This section searches 8 crystals that contain indium for a longitudinal speed of sound of 3.370 km/s, with a tolerance of 0.070 km/s. The longitudinal speed of sound is calculated for each candidate in turn, with optB88-vdW in VASP.

Earlier calculations give the volume per atom of each candidate, as listed below.

| candidate | structure | volume per atom (Å³) |
|---|---|---|
| InSb | zinc blende | 36.2 |
| InMo3 | P4/mmm | 17.2 |
| Ta3In | P4/mmm | 19.0 |
| InP | zinc blende | 26.4 |
| InP | wurtzite | 26.4 |
| InN | rock salt | 13.0 |
| Ga2InSbAs2 | P3m1 | 27.7 |
| YIn3 | Cu3Au type | 25.0 |

The choice is guided by a trend seen in earlier results for crystals that contain indium: those with a larger volume per atom mostly show a lower longitudinal speed of sound.

First, Ta3In is calculated. Its longitudinal speed of sound is 4.172 km/s.

To bring the value down, a crystal with a larger volume per atom is chosen: InP (zinc blende), at 26.4 Å³. It gives 4.671 km/s.

With InP (zinc blende), the value moved the wrong way despite the rule of thumb, showing that the volume per atom alone does not decide the outcome. The search continues from here. Since the value is too high, the search turns to a larger volume per atom, choosing InSb (36.2 Å³). It gives 3.389 km/s.

That matches the target of 3.370 km/s, and the search stops with this crystal.